We want the pressure at which Sc2SeO2 (I4/mmm) has a lattice parameter c of 10.9574 Å, within 0.0300 Å. The calculations for this are done with PBEsol in VASP. For this question, the runs are limited to 0, 5, 10 and 15 GPa. Other settings cannot be computed here.

The first run, at 15 GPa, gives 10.7022 Å. The value so far is too low. Since pressure usually shortens the lattice parameters, the next run uses 5 GPa, and it gives 11.0249 Å. Since the results at 5 GPa and 15 GPa are on either side of the target, we pick 10 GPa, between the two. This gives 10.8505 Å. No setting hits the target of 10.9574 Å. It falls between the results for 5 GPa and 10 GPa, which sit next to each other, yet both miss by more than the tolerance. The nearest result comes from 5 GPa: 11.0249 Å. Drawing a straight line between the two gives an estimate of about 6.9 GPa.